The Fermi velocity across crystals of space group P6/mmm that contain aluminium: a search for a set value

This search looks for a crystal with a Fermi velocity of 2.445 ×10⁵ m/s, within 0.100 ×10⁵ m/s, among 8 crystals of space group P6/mmm that contain aluminium. Each candidate is calculated separately with PBEsol as implemented in VASP 6.6.1.

The mean nearest-neighbour distance of each candidate is known from earlier calculations and is listed below.

```
candidate,mean nearest-neighbour distance (Å)
SrAl2,2.9106
HfAl2,2.6930
CrAl2,2.4973
ZrAl2,2.6913
TaAl2,2.6427
ScAl2,2.7173
ThAl2,2.7813
VAl2,2.5545
```

For crystals of space group P6/mmm that contain aluminium, earlier results indicate that the Fermi velocity is mostly higher where the mean nearest-neighbour distance is larger. This trend is used to select the next candidate.

The first calculation, for ScAl2, gives 5.391 ×10⁵ m/s.

The result is too high. The next candidate therefore has a smaller mean nearest-neighbour distance: CrAl2, at 2.4973 Å, which gives 2.539 ×10⁵ m/s.

This lies within the tolerance, which identifies this crystal as the one sought.